One candidate at a time, PET-OMat-S calculations in UPET 0.3.1 give the lattice thermal conductivity at 300 K of 14 crystals of space group Imm2, until one reaches 34.8 W/(m K) within 1.0 W/(m K).

For each candidate, the transverse speed of sound is already known from previous calculations:

\begin{tabular}{lr}
\hline
candidate & transverse speed of sound (km/s) \\
\hline
GaIn4Sb2P3 & 2.29 \\
Cd3TeSeS & 1.71 \\
Al3Sb2P & 3.00 \\
Al3AsPN & 4.13 \\
Al3P2N & 4.68 \\
In2Se2S & 1.63 \\
MgHg2S3 & 1.76 \\
Ga2InSb3 & 2.10 \\
Al2Se2S & 2.30 \\
Ga2InN3 & 3.68 \\
AlGa2AsP2 & 3.42 \\
Ga2Se2S & 2.17 \\
Zn3TeSeS & 2.30 \\
Ga2InAs3 & 2.45 \\
\hline
\end{tabular}

Previous work on crystals of space group Imm2 shows that their transverse speeds of sound and lattice thermal conductivities at 300 K mostly increase together, which guides the selection.

1. For Al3Sb2P, calculated first, the result is 29.5 W/(m K).
2. Too low. The next candidate should have a higher transverse speed of sound, so we take AlGa2AsP2 (3.42 km/s). Its result is 34.5 W/(m K).

This crystal is therefore the one sought, and the search ends after two runs.